At which biaxial strain in the (001) plane does the in-plane stress of Sn (I4_1/amd) come to -2.36 GPa, within 0.20 GPa? Calculations with PET-MAD-S 1.6 in UPET 0.3.1 answer this. Calculations can be carried out for -2, -1, +1 and +2 % only, and at no other setting.

The search starts at +2 %, which gives 1.82 GPa. The current value is too high. Since more stretching needs more tensile stress, the next run uses -1 %. It gives -1.06 GPa. A straight line through the last two runs reaches the target at about -2.4 %. The nearest available setting is -2 %, which gives -2.22 GPa. The result meets the target of -2.36 GPa within tolerance. The search ends after three runs.